Calculations with PET-MAD-S 1.6 in UPET 0.3.1 are used to find which of 11 crystals of four elements has an elastic constant C44 of 46.4 GPa to within 4.0 GPa, treating one candidate at a time. Earlier calculations provide the volume per atom for every candidate. These values are given in the following table.

\begin{tabular}{lrr}
\hline
candidate & structure & volume per atom (Å³) \\
\hline
LuCdCuAs2 & P3m1 & 21.50 \\
Rb4TiPtF12 & P-3m1 & 16.06 \\
MgBeHg2Te4 & P3m1 & 31.85 \\
TaSi8SnC10 & R3m & 11.29 \\
Sr2WMoO8 & I-4 & 14.62 \\
ZrHfW2C2 & P3m1 & 14.05 \\
Cd2HgSeS2 & I-4m2 & 26.77 \\
YAl2InN4 & P3m1 & 13.53 \\
Ga2CuAsS2 & I-4m2 & 20.10 \\
ScAlGaN3 & I4mm & 9.73 \\
YNbCu2Si4 & P4mm & 15.76 \\
\hline
\end{tabular}

Among crystals of four elements, earlier results indicate that a larger volume per atom mostly goes with a lower elastic constant C44. The search uses this as a guide. For YNbCu2Si4, the first candidate, the result is 103.7 GPa. This is above the target, so a crystal with a larger volume per atom is taken next. The choice is LuCdCuAs2, whose volume per atom is 21.50 Å³, and it gives 11.6 GPa. On a linear estimate from the last two results, the target corresponds to a volume per atom of about 19.33 Å³. The nearest remaining candidate is Ga2CuAsS2, with 20.10 Å³. It gives 47.5 GPa. The target is met by Ga2CuAsS2, with 47.5 GPa, after three runs.